Calculations with PBE in FLEUR MaX-R8.1 are used to find the biaxial strain in the (0001) plane at which the minimum direct gap of YAlO3 (R-3c) comes to 5.19 eV, within 0.01 eV. Before these calculations, the structures were relaxed with PBEsol. The choice is limited to -0.5, 0, +0.5 and +1 %, since these are the only settings at which runs can be made.

The first run, at 0 %, gives 5.16 eV. The value is below the target, and a single run does not show which way to go. A second run at −0.5 % gives 5.21 eV. The target of 5.19 eV falls between the results for −0.5 % and 0 %, which are adjacent settings, and neither result is close enough. Of the two, −0.5 % comes nearest with 5.21 eV. Interpolating linearly, the target would be met at roughly −0.30 %.